MnFe3Co2 (P4/mmm): tuning the density through the biaxial strain in the (001) plane

We seek the biaxial strain in the (001) plane at which MnFe3Co2 (P4/mmm) has a density of 8.110 g/cm³. A deviation of 0.005 g/cm³ is accepted. The density is calculated with MEAM, using LAMMPS. Runs are possible at -3, -2, -1 and 0 %, and at no other setting.

The search starts at 0 %, which gives 8.014 g/cm³. So far the result is too low. It is known that stretching a crystal usually lowers its density. The search therefore moves to -2 %. The value there is 8.093 g/cm³. The direction was correct, yet the target was not reached. We continue to -3 %. The result is 8.110 g/cm³. That value falls within the tolerance, and the search stops here.